Calculations with MACE-MPA-0 in MACE 0.3.16 are used to find the biaxial strain in the (0001) plane for which TiTaN2 (P-6) attains a volume per atom of 10.85 Å³, to within 0.02 Å³. The settings considered here are restricted to -1.5, -0.75, 0, +0.75 and +1.5 %.

A first calculation at -0.75 % gives 10.62 Å³. It is known that stretching a crystal usually gives it more volume. With the current value too low, the calculation was therefore repeated at +0.75 %, which yielded 10.84 Å³. With this value, the target of 10.85 Å³ is met within the tolerance, so the search was ended after two runs.